# Setting the mean nearest-neighbour distance of MgCd2Te2Se (Cm) through the strain along [010] under uniaxial stress

At which strain along [010] under uniaxial stress does the mean nearest-neighbour distance of MgCd2Te2Se (Cm) come to 2.6720 Å, within 0.0005 Å? I answered this with calculations using PBEsol in VASP. Only -1.5, 0, +1.5 and +3 % can be used as settings.

A first run at -1.5 % results in 2.6654 Å. The value so far is too low. Since stretching a crystal usually moves its atoms apart, I moved to 0 %, which gave 2.6686 Å. A straight line through the last two runs reaches the target at about +1.6 %. The nearest available setting is +1.5 %, which gives 2.6718 Å. That is close enough to the target of 2.6720 Å, and no further runs were needed.